Which of the films with (010) faces has the wanted minimum direct gap

Which of 10 films with (010) faces has a minimum direct gap of 1.251 eV, within 0.060 eV? Candidates are calculated one at a time with PBEsol in the unnamed code. Previous calculations give these mean nearest-neighbour distances for the candidates.

```
candidate         crystal structure    film  mean nearest-neighbour distance (Å)
Bi2Se3(010)                    Pnma   4.1 Å                                2.685
Ga3InSbAs3(010)                  Cm   6.2 Å                                2.497
PdPtTe4(010)                 P2_1/c   6.8 Å                                2.675
Si2CN4(010)                  P2_1/m   5.5 Å                                1.486
PdSeS(010)                   Pca2_1   5.7 Å                                2.268
SrZnO2(010)                    Pnma   6.6 Å                                2.040
Sc2GeTe3Se(010)                Imm2  14.5 Å                                2.712
Ge3SnTe2Se2(010)                 Cm   8.2 Å                                2.652
GaInAsP(010)                     Cm  10.2 Å                                2.424
CdPbAsP(010)                     Cc  12.9 Å                                2.575
```

For films with (010) faces, past results show a larger mean nearest-neighbour distance usually together with a smaller minimum direct gap. Candidates are picked accordingly.

For Si2CN4(010), the first candidate, the calculated minimum direct gap is 2.398 eV. Too high. Next is SrZnO2(010), which has a larger mean nearest-neighbour distance (2.040 Å), giving 1.784 eV. The linear estimate from the last two results is a mean nearest-neighbour distance of about 2.521 Å. Of the crystals left, Ga3InSbAs3(010), at 2.497 Å, is nearest, and it gives 0.473 eV. The two most recent results, joined by a straight line, point to a mean nearest-neighbour distance of roughly 2.226 Å. PdSeS(010), with 2.268 Å, is the nearest remaining candidate, and its calculation gave 0.997 eV. Ending the search at this point. The runs made so far, read together with the search rule, place the mean nearest-neighbour distance of the wanted crystal between 2.040 Å and 2.268 Å. No candidate left untried has a mean nearest-neighbour distance in that interval. The nearest we came was PdSeS(010)'s value of 0.997 eV.